Screening crystals of space group P6_3/mmc for a target minimum direct gap

This section searches 9 crystals of space group P6_3/mmc for one with a minimum direct gap of 1.7 eV, within 0.1 eV, calculating one candidate at a time with r2SCAN in the unnamed plane-wave code. Listed below is the mean nearest-neighbour distance for each candidate, as found in earlier calculations.

| candidate | mean nearest-neighbour distance (Å) |
|---|---|
| ScAgO2 | 2.09 |
| NaTaO2 | 2.19 |
| NaLiS2 | 2.47 |
| LiGaO2 | 1.82 |
| AlAgO2 | 1.97 |
| Si | 2.35 |
| GaInO3 | 1.99 |
| MgWN2 | 2.13 |
| AlAuS2 | 2.33 |

Since earlier results for crystals of space group P6_3/mmc show a smaller minimum direct gap mostly where the mean nearest-neighbour distance is larger, the candidates are chosen with this in mind.

First comes GaInO3, whose minimum direct gap comes out as 2.5 eV.

Too high. Moving to a larger mean nearest-neighbour distance, the next choice is NaTaO2 (2.19 Å), which yields 1.9 eV.

From a linear estimate through the last two results, the target lies near a mean nearest-neighbour distance of 2.26 Å. The closest remaining candidate is AlAuS2, at 2.33 Å, which gives 2.2 eV.

Contrary to the rule of thumb, the result for AlAuS2 is further from the target. The mean nearest-neighbour distance alone does not settle the matter, and the search proceeds. With the value above the target, NaLiS2 is tried next for its larger mean nearest-neighbour distance of 2.47 Å. The result is 1.7 eV.

The target of 1.7 eV is met within the tolerance by this crystal, and no further candidates are needed.